## On the pressure required for a chosen lattice parameter a in Cs2InAuBr6 (Fm-3m)

For Cs2InAuBr6 (Fm-3m), the lattice parameter a is to be brought to 11.1477 Å, within 0.0100 Å, by varying the pressure. Calculations with PET-OMat-S in UPET supply the values. No setting other than 0, 0.5, 1 and 2 GPa is available for a run.

The search begins at 0 GPa, which gives 11.1907 Å.

The current result is too high, and pressure usually shortens the lattice parameters. This points to 0.5 GPa as the next setting. The run there gives 11.1189 Å. The target of 11.1477 Å falls between the results of the neighbouring settings 0 GPa and 0.5 GPa. Both results lie outside the tolerance, so no setting is found. Of the two, 0.5 GPa comes closest, with 11.1189 Å. Interpolating linearly gives about 0.30 GPa.